Goal: find the biaxial strain in the (0001) plane at which the strain normal to the plane of Mo2Se3S (P3m1) is −0.3 %, give or take 0.1 %. The calculations are done with PBE+D3(BJ) in VASP. The available settings are -1.5, -0.75, +0.75 and +1.5 %, and no others can be run.

Our first run is at +1.5 %, with a result of −0.6 %.

The value so far is too low. Since a crystal that is stretched in a plane usually gets thinner across it, the next setting to try is +0.75 %, and it gives −0.3 %. That meets the target: at +0.75 % we get −0.3 %, close enough to −0.3 %. It took two runs in total.